Determination of the biaxial strain in the (11-20) plane at which Ir (hcp) attains a specified density of states near the Fermi level

This entry documents a search for the biaxial strain in the (11-20) plane at which Ir (hcp) attains a density of states near the Fermi level of 1.23 states/eV per atom (tolerance 0.01 states/eV per atom), using PBEsol in VASP. Results exist for the settings 0, +1.2, +2.4 and +3.6 % only. Intermediate settings were not computed.

The search begins at +3.6 %, where the result is 1.27 states/eV per atom.

A value that is too high at the outermost setting leaves only one direction open. This was the outcome of the first run, and the search continued with +1.2 %, which gave 1.18 states/eV per atom.

A straight line through the last two runs reaches the target at about +2.5 %. The nearest available setting is +2.4 %, which gives 1.22 states/eV per atom.

With 1.22 states/eV per atom at +2.4 %, the target of 1.23 states/eV per atom is met. In total, three runs were required.